The question for Cd4SnTe2S3 (I4mm) is at which pressure its volume per atom reaches 24.01 Å³, within 0.03 Å³. We answer it with r2SCAN calculations in the unnamed plane-wave code. Runs exist for 0, 0.5, 1 and 1.5 GPa and for no other settings, so the question has to be answered on this grid.

We start at 0 GPa and obtain 24.68 Å³. As pressure lowers the volume per atom, and the present value is too high, the search moves towards 0.5 GPa. With this setting we obtain 24.44 Å³. The linear estimate from the last two runs is about 1.40 GPa. The nearest available setting is 1.5 GPa, and there the value is 24.02 Å³. This agrees with the target within the tolerance, which concludes the search.